We searched 11 crystals of space group Cm for a crystal whose bulk modulus equals 57.79 GPa to within 3.00 GPa, calculating one candidate at a time with SevenNet-l3i5+D3(BJ) in SevenNet.

The mean nearest-neighbour distance of each candidate, known from earlier calculations, is listed below.

```
candidate,mean nearest-neighbour distance (Å)
Mg5Zn3TeSeS6,2.41
AlIn4As4P,2.55
Zn7HgSe2S6,2.36
AlInS3,2.37
Y3AlGa2N6,2.01
AlInSe3,2.51
Bi2Sb2Te5S,2.97
GaIn5Sb5As,2.73
AlGa2As3N6,1.88
AlInO3,1.90
Bi2Sb4Te8Se,2.99
```

Among crystals of space group Cm, earlier results showed that the bulk modulus was mostly lower where the mean nearest-neighbour distance was larger, and candidates were chosen accordingly.

The first candidate was AlInSe3, for which the bulk modulus came out as 51.32 GPa.

The next candidate, Mg5Zn3TeSeS6, was chosen for its smaller mean nearest-neighbour distance of 2.41 Å, because the previous value was too low. It gave 59.04 GPa.

The crystal Mg5Zn3TeSeS6 met the target with 59.04 GPa, after two runs.